The target is an elastic constant C12 of 159 GPa, within 4 GPa. There are 9 crystals of space group R-3m that contain oxygen to choose from. Each is calculated in turn with MACE-MPA-0+D3(BJ) in MACE. We start from known values of the formation energy. Earlier calculations give them for all candidates, as listed below.

| candidate | formation energy (eV/atom) |
|---|---|
| Cs2HgS2O6 | −1.5889 |
| Mg3Zn2O5 | −2.3744 |
| Cu3AgO2 | −0.3529 |
| RbKSn2O3 | −1.6215 |
| Zn2GaIn3O8 | −1.7693 |
| LuAl2CNO | −1.7699 |
| LiInO2 | −1.9409 |
| Si4BiSb3O14 | −2.0853 |
| Zr3HfO8 | −3.5839 |

We choose candidates using a trend in earlier results for crystals of space group R-3m that contain oxygen. In these, the elastic constant C12 is mostly lower when the formation energy is higher.

1. The search begins with LiInO2. Its elastic constant C12 is 86 GPa.
2. This is under the target. Next is Zr3HfO8, with a lower formation energy of −3.5839 eV/atom. The result is 157 GPa.

This crystal is the one we looked for. The search ends here.